**Pressure as a means of fixing the mean nearest-neighbour distance of In2SbP (R3m)**

Aim: to find the pressure at which the mean nearest-neighbour distance of In2SbP (R3m) reaches 2.5505 Å, within 0.0050 Å. Method: PET-OMat-S calculations in UPET. Only the settings 0, 2, 4 and 8 GPa are available for the calculations.

At 0 GPa the first result is 2.6595 Å. The current result is too high. It is known that pressure usually brings the atoms closer together, so the search moves to 2 GPa, where the value is 2.6264 Å. Drawing a straight line through the two latest results puts the target near 6.6 GPa, so the next run is at 8 GPa. It gives 2.5511 Å. With this result inside the tolerance, the search is concluded.